**Screening crystals of space group R-3m by density**

I wanted to find, among 13 crystals of space group R-3m, one with a density of 7.034 g/cm³ give or take 0.400 g/cm³. Each candidate was calculated in turn with PBEsol in VASP 6.6.1. For each candidate I already had the mean atomic mass, shown in this table.

```
candidate   mean atomic mass (u)
FeCo2Pt4                     136
Zr2Ta3                       145
K2ZnS2O6                      28
LiCrO2                        23
InBiSe2                      120
Co2NiCu                       60
CaHf4O8                       68
SrHg4S5                      105
NbMo                          94
CoPdMo2Si2                    69
SiC                           20
Ni2PtRu                      103
Al8Ge5B                       42
```

For crystals of space group R-3m, earlier results show that those with a higher mean atomic mass mostly have a higher density, so I used that to guide the choice.

1. I began with K2ZnS2O6. Its density comes out at 3.384 g/cm³.
2. To bring the value up, CoPdMo2Si2 is chosen for its higher mean atomic mass (69 u). Result: 7.402 g/cm³.

So this is the crystal I was looking for.